The biaxial strain in the (0001) plane at which ZnBeSe2 (R3m) reaches a target isotopically pure lattice thermal conductivity at 300 K

For ZnBeSe2 (R3m), we search for the biaxial strain in the (0001) plane that gives an isotopically pure lattice thermal conductivity at 300 K of 23.74 W/(m K) within 0.10 W/(m K). The calculations use PET-OMAD-S in UPET 0.3.1. Only the settings 0, +0.5, +1 and +1.5 % are open to calculation.

The search begins at 0 %, where the result is 25.05 W/(m K).

A first result above the target at the outermost setting leaves only one direction open. The search therefore turns to +1 % and finds 23.79 W/(m K). This lies within the tolerance of the target, so the search ends.